At what share of Te replaced by S does the density of MgTe (wurtzite) reach 3.69 g/cm³, within 0.08 g/cm³? Calculations with r2SCAN in VASP were used to find out. Calculations are available only at the following settings: 0, 25, 50, 75 and 100 %.

Starting from 100 %, the first result is 2.07 g/cm³.

The first run sat at one end of the available settings and its value came out too low. That leaves only the settings on one side, so the next run uses 75 %, which gives 2.66 g/cm³.

From the last two runs, a linear estimate places the target at about 31 %. At 25 %, the closest available setting, the result is 3.48 g/cm³.

Still short of the target, though in the right direction. A run further along, at 0 %, yields 3.74 g/cm³.

This is within the tolerance of the target, so the search stops here after four runs.